### Finding the biaxial strain in the (0001) plane that sets the strain normal to the plane of WMoTeS3 (P3m1)

This search finds the biaxial strain in the (0001) plane for which the strain normal to the plane of WMoTeS3 (P3m1) equals 0.536 % within 0.100 %. Calculations: PBE+D3(BJ), VASP. The search is limited to -3, -1.5, +1.5 and +3 %. Runs at other settings are not possible.

Starting at +3 % yields -1.044 %. The value so far is too low. Since a crystal that is stretched in a plane usually gets thinner across it, the next setting is -1.5 %. It gives 0.542 %. This lies within the tolerance of the target. The search took two runs.